For ScGaN2 (P3m1), the surface energy depends on the thickness of a film with (11-20) faces. We look for the setting that gives 1.577 J/m², within 0.007 J/m², using PBEsol in Quantum ESPRESSO. Only a fixed set of settings can be run: 5, 6.7, 8.4 and 10.1 Å.

At 8.4 Å, the starting point, the value comes out as 1.459 J/m².
We are below the target so far. To learn which way to go, we calculate at 6.7 Å as well, which gives 1.465 J/m².
The change helped, yet the target is still ahead. The next run, at 5 Å, yields 1.576 J/m².
That value is near enough to the target, so we stop after three runs.